Finding the thickness of a film with (001) faces that gives LuN (rock salt) the wanted band gap

So, for LuN (rock salt), we're looking for the thickness of a film with (001) faces where the band gap comes out at 0.22 eV, within 0.01 eV. Each run is a PBE calculation in VASP 6.6.1. The runs available to us cover 7.1, 9.5, 11.9 and 14.3 Å, and nothing in between.

Our first run is at 9.5 Å, and it returns 0.31 eV.

Higher than we want. A single run can't show the direction, so we take 14.3 Å next and get 0.22 eV.

So we are within the tolerance of the target and can stop here.